We determine, through calculations with PBE in CP2K, the pressure at which the effective hole mass of Li2TaNbO6 (R-3) equals 1.631 mₑ within 0.006 mₑ. Before these calculations, the structures had been relaxed with PBEsol. Runs were possible at 0, 2, 4 and 6 GPa and at no other settings, which limits the question to these points.

Starting at 0 GPa, the calculation returns 1.725 mₑ. With the first run at a limit of the range and its value too high, the search could move in one direction only. It turned next to 2 GPa, and the result was 1.687 mₑ.

The last step went the right way but not far enough, so the next run is at 4 GPa, further on. It gives 1.644 mₑ. Since the last change was in the right direction but too small, we go further to 6 GPa and obtain 1.616 mₑ. Although the results for the adjacent settings 4 GPa and 6 GPa enclose the target of 1.631 mₑ, both lie outside the tolerance, so the search found no suitable setting. The closest is 4 GPa, with 1.644 mₑ, and a straight-line estimate puts the crossing at about 4.9 GPa.